The question here is which of 9 crystals that contain niobium has a formation energy of −0.48 eV/atom, within 0.06 eV/atom. We calculate the formation energy for one candidate at a time with PBEsol in VASP 6.6.1.

We already have the mean atomic mass for each candidate, so we list it here:

\begin{tabular}{lr}
\hline
candidate & mean atomic mass (u) \\
\hline
Nb5Co4W (P4/mmm) & 88.4 \\
NbGaS4 (R-3m) & 48.5 \\
Nb2BAs (P6\_3/mmc) & 67.9 \\
Hf2NbO6 (P-3m1) & 60.7 \\
NbVIr2O8 (Immm) & 54.7 \\
TaNb3Bi2P2 (Pmm2) & 117.4 \\
Hf4TiTaNb2Si8 (Cmmm) & 84.6 \\
NbBiO2 (R-3m) & 83.5 \\
Hf2TiNbN4 (I-4m2) & 69.2 \\
\hline
\end{tabular}

Earlier results for crystals that contain niobium show that those with a higher mean atomic mass mostly have a higher formation energy. We use that to pick the next candidate.

The first candidate, NbBiO2, gives −1.61 eV/atom.

The result is below the target, so we move to a higher mean atomic mass and try TaNb3Bi2P2, at 117.4 u. It gives −0.25 eV/atom.

The result is above the target, so we move to a lower mean atomic mass and try Nb5Co4W, at 88.4 u. It gives −0.03 eV/atom.

The result for Nb5Co4W went the wrong way, so the mean atomic mass alone does not decide it. We continue with the search. To bring the value down, we choose a crystal with a lower mean atomic mass, namely Hf4TiTaNb2Si8 (84.6 u). The result is −0.48 eV/atom.

This crystal meets the target of −0.48 eV/atom within the tolerance, and the search ends.